The task is to find which of 12 crystals that contain oxygen has a mean nearest-neighbour distance of 2.136 Å, within 0.010 Å. The mean nearest-neighbour distance is calculated for one candidate at a time, with PBE+U in the unnamed code. The following list gives the known mean atomic mass for all candidates.

```
candidate         structure  mean atomic mass (u)
Sr2TiSnO6            P4/mmm                  43.8
YScO3      cubic perovskite                  36.4
SrCaTi2O6              Pmm2                  31.9
Ce3ZrO8                C2/c                  53.3
Sr2ZrTiO6            P4/mmm                  41.0
HfTi3O8               I-42m                  37.5
La2SnPbO6               R-3                  70.0
Ba2HfPbO6            P4/mmm                  75.6
AlInCu2O4             P-3m1                  41.6
Si2SnO6                C222                  30.1
HfGeO4              P-42_1m                  52.5
Sr2ZrNbO6            P4/mmm                  45.5
```

Among crystals that contain oxygen, a higher mean atomic mass has mostly gone together with a larger mean nearest-neighbour distance in earlier results. This trend, which we apply only within crystals that contain oxygen, guides our choice.

Beginning with AlInCu2O4, we find a mean nearest-neighbour distance of 1.945 Å.

Since the result is below the target, we turn to a crystal with a higher mean atomic mass, namely Ce3ZrO8 (53.3 u). It gives 2.192 Å.

A straight line through the last two results puts the target at a mean atomic mass of about 50.6 u. Of the candidates left, HfGeO4 comes nearest with 52.5 u, and it gives 1.953 Å.

After three runs, the search stops without finding the crystal it was meant to find. The rule behind the search and the values obtained so far place the wanted mean atomic mass between 52.5 u and 53.3 u, but no remaining candidate has a mean atomic mass in that range. Of the crystals computed, Ce3ZrO8 came closest, with 2.192 Å.